Worked solution: a target elastic constant C33 among crystals that contain platinum

The task is to pick from 12 crystals that contain platinum one whose elastic constant C33 is 148 GPa, to within 6 GPa. I run SevenNet-0 calculations in SevenNet 0.13.0 for one candidate after another. I start from the formation energies found in earlier calculations, listed here for each candidate.

| candidate | formation energy (eV/atom) |
|---|---|
| HoPtBi (P4_2/mmc) | -0.8436 |
| Fe2Co2NiPt (P4mm) | 0.0173 |
| CuPt2Mo2 (I4mm) | -0.2004 |
| GdPtBi (P4_2/mmc) | -0.8340 |
| Pd3PtTe4 (P-3m1) | -0.3653 |
| Al6CuPt2 (I4/mmm) | -0.6999 |
| Cu3Pt2 (P-3m1) | 0.0892 |
| CoNiPt (P3m1) | 0.0493 |
| Mn2FePt (P4/mmm) | -0.1446 |
| NiPt (P4/mmm) | -0.1072 |
| Fe2Co3Ni2Pt7 (P4mm) | -0.0807 |
| Al3CuPt (P3m1) | -0.6350 |

Earlier results for crystals that contain platinum show that those with a higher formation energy mostly have a higher elastic constant C33. I use this to choose the next candidate. First I calculate Mn2FePt: 224 GPa. The value is too high, so the next candidate is Al3CuPt, with a lower formation energy of -0.6350 eV/atom. It yields 205 GPa. To bring the value down I need a lower formation energy, so I calculate HoPtBi (-0.8436 eV/atom) and find 144 GPa. That matches the target of 148 GPa within the tolerance, so I stop here.